Search for the share of Ta replaced by Nb that gives TaSi3C4 (P3m1) the wanted density

Calculations with GFN1-xTB (tblite) were used to establish which share of Ta replaced by Nb brings the density of TaSi3C4 (P3m1) to 4.6 g/cm³, with a tolerance of 0.1 g/cm³. At 0, 33.3, 66.7 and 100 %, and at no other setting, runs could be performed.

Starting at 66.7 %, the calculation yields 4.4 g/cm³.

A second run at 100 % is needed, since the first value lies below the target and says nothing about the direction. It returns 3.9 g/cm³.

Since the result moved the wrong way, 33.3 % is tried next, which lies on the other side and gives 4.9 g/cm³.

For the neighbouring settings 33.3 % and 66.7 %, the results lie on either side of 4.6 g/cm³, yet neither is close enough. The search therefore ends without a match. The nearest result, 4.4 g/cm³, belongs to 66.7 %, and a linear estimate puts the target at about 53 %.